At which share of Zr replaced by Ta does the Debye temperature of ZrC (rock salt) come to 634.21 K, within 4.00 K? We answer this with r2SCAN+D3(BJ)-ATM calculations in the unnamed plane-wave code. Calculations are available only at 0, 25, 50 and 75 %.

At 50 %, the first calculation yields 650.12 K.

The result lies above the target. To establish the direction, a second run at 0 % is needed, and it gives 719.77 K.

The last step moved in the wrong direction, so the next run is at 75 %, on the other side. It gives 632.15 K.

With 632.15 K at 75 %, the target is met after three runs.

An interpolation between the runs puts the setting for exactly 634.21 K at about 72.1 %.